At which strain along [100] under uniaxial stress does AlBN2 (Pmc2_1) reach a mean nearest-neighbour distance of 1.6454 Å, within 0.0007 Å? We answer that by running LDA calculations in CP2K 2026.2. We can only run it at 0, +1, +2 and +3 %, so those are the settings to pick from.

Our first run is at 0 %, and it comes out at 1.6441 Å. The value so far is too low, and we know that stretching a crystal usually moves its atoms apart. That points us to +2 %, which gives 1.6506 Å.

With the target between the runs at 0 % and +2 %, +1 % is the natural next step. It gives 1.6474 Å. We end up between 0 % and +1 %, two adjacent settings whose results straddle 1.6454 Å. Neither is close enough. If we pick the nearer, that's 0 % at 1.6441 Å, and a straight line between the two results crosses the target at around +0.4 %.